# Matching a wanted minimum direct gap within crystals of space group R3m

Here the goal is a minimum direct gap of 1.134 eV, to within 0.070 eV, among 15 crystals of space group R3m. I did the calculations one by one with PBE in VASP.

The table below lists the formation energy of every candidate, as known from earlier calculations.

```
candidate   formation energy (eV/atom)
ZrHfNi2Sn2                     −0.6621
Sc2CO                          −1.5749
KLuTeS                         −1.5704
NaAgIBr                        −0.9087
Al5P4N                         −0.5823
NbGaC2                          0.2879
ZrSi3O8                        −2.8625
LuCuPF                         −1.7029
ScGaN2                         −0.9650
Ge3PbSe3S                      −0.2790
Cd4HgS5                        −0.5309
HfGe2N4                        −0.3657
K2TaNbO6                       −2.6152
Al7Sb5As2                      −0.2269
YScGa2N4                       −0.8185
```

In earlier results for crystals of space group R3m, the ones with a higher formation energy mostly had a smaller minimum direct gap, which is what I used here.

1. The first run, on Cd4HgS5, gives 0.525 eV.
2. That is too low. The next candidate has a lower formation energy. It is ScGaN2, at −0.9650 eV/atom, and it gives 2.142 eV.
3. A linear estimate from the last two results gives a formation energy of roughly −0.6944 eV/atom, so I went with ZrHfNi2Sn2 (−0.6621 eV/atom), the closest left, and got 0.904 eV.
4. Linearly, the last two results point to a formation energy of about −0.7184 eV/atom. The nearest remaining crystal is YScGa2N4 with −0.8185 eV/atom. It comes out at 1.158 eV.

So this crystal is the answer, after four runs.